### GeSn (R-3m): mean nearest-neighbour distance controlled by biaxial strain in the (0001) plane

The question is which biaxial strain in the (0001) plane gives GeSn (R-3m) a mean nearest-neighbour distance of 2.5769 Å, allowing 0.0020 Å. It is settled by MACE-MPA-0 calculations in MACE 0.3.16. Runs exist for -1.5, 0, +1.5 and +3 % only.

The search begins at -1.5 %, with a result of 2.5471 Å.

The value so far is too low. Since stretching a crystal usually moves its atoms apart, the next setting is +1.5 %, on the side this points to. It gives 2.5760 Å.

With that, the result lies within the tolerance, and the search stops after two runs.